## Finding a crystal with a target gap between filled and empty levels among tin-doped crystals that contain silicon

Which of 10 tin-doped crystals that contain silicon has a gap between filled and empty levels of 0.400 eV, within 0.060 eV? The gap between filled and empty levels is computed one candidate at a time with PBE in GPAW. Each candidate's distance to the site's neighbours, from earlier calculations:

```
candidate  crystal structure                      defect  mean distance to neighbours (Å)
Si5GeC4                  I-4  Sn-doped, cell of 40 atoms                             2.18
ZrHfSi2S2               P4mm  Sn-doped, cell of 24 atoms                             2.86
Si5Ge                   C2/m  Sn-doped, cell of 24 atoms                             2.55
Si3Ge                  P-3m1  Sn-doped, cell of 32 atoms                             2.54
Co4Si3Ge                  R3  Sn-doped, cell of 32 atoms                             2.66
SiC              zinc blende  Sn-doped, cell of 32 atoms                             2.11
Si3Ge4                   R3m  Sn-doped, cell of 42 atoms                             2.59
BaSi2                 P4_132  Sn-doped, cell of 24 atoms                             2.69
Si                      C2/m  Sn-doped, cell of 32 atoms                             2.59
Si3Ge9N16                 P1  Sn-doped, cell of 28 atoms                             2.01
```

The choice uses a trend from earlier results for tin-doped crystals that contain silicon: where the distance to the site's neighbours is larger, the gap between filled and empty levels is mostly smaller.

Starting with Sn-doped Si5Ge: 0.475 eV.

Too high. A larger distance to the site's neighbours should help, so Sn-doped Si3Ge4 (2.59 Å) comes next and yields 0.399 eV.

This crystal fits, so the search stops.